Identifying a crystal of specified band gap among crystals that contain yttrium

Among 12 crystals that contain yttrium, one with a band gap within 0.10 eV of 1.15 eV is sought. Calculations are performed with LDA in CP2K 2026.2 for a single candidate at a time.

Values of the formation energy from earlier calculations are listed below for all candidates.

```
candidate          formation energy (eV/atom)
NaYNi4Si2 (P-6m2)                       −0.45
La2Y2Si3 (P-6m2)                        −0.34
Y2ScGaN4 (P4mm)                         −1.65
YSc2AlN4 (R3m)                          −2.04
YScN2 (P-4m2)                           −1.89
LaYI2O2 (Imma)                          −3.15
YAlGa2P4 (Pm)                           −0.52
YB6 (Pm-3m)                             −0.41
YGaN2 (P3m1)                            −1.16
Y2VPO8 (I-4m2)                          −3.34
Y2AlGaN4 (Pmm2)                         −1.41
Y2VAsO8 (I-4m2)                         −2.97
```

For crystals that contain yttrium, earlier results indicate that the band gap is mostly smaller where the formation energy is higher. This trend is used to choose the next candidate.

The first candidate is Y2VAsO8, with a calculated band gap of 3.41 eV.

As the result exceeds the target, the next candidate should have a higher formation energy. YGaN2, at −1.16 eV/atom, is chosen and yields 0.99 eV.

According to a linear estimate based on the last two results, the target corresponds to a formation energy of about −1.28 eV/atom. Y2AlGaN4, at −1.41 eV/atom, is the closest candidate remaining and gives 1.11 eV.

The calculation for Y2AlGaN4 gives 1.11 eV, which meets the target. The search thus ends after three runs.